For Cd2CuO3 (Immm), we look for the biaxial strain in the (100) plane that gives a mean nearest-neighbour distance of 2.0227 Å, to within 0.0020 Å. Each run is a PET-OMAD-S calculation in UPET. We can carry out runs at -0.5, 0, +0.5 and +1 % and at no other settings.

Our first calculation is made at 0 %. It gives 2.0266 Å. So far the value is too high. Physics gives a clear hint here: stretching a crystal usually moves its atoms apart. Following that hint, we move to −0.5 % and obtain 2.0175 Å. Here the search cannot succeed. The target of 2.0227 Å falls between the results for the adjacent settings −0.5 % and 0 %, and neither is within the tolerance. The nearer result belongs to 0 % and is 2.0266 Å. A straight-line estimate puts the target at about −0.21 %.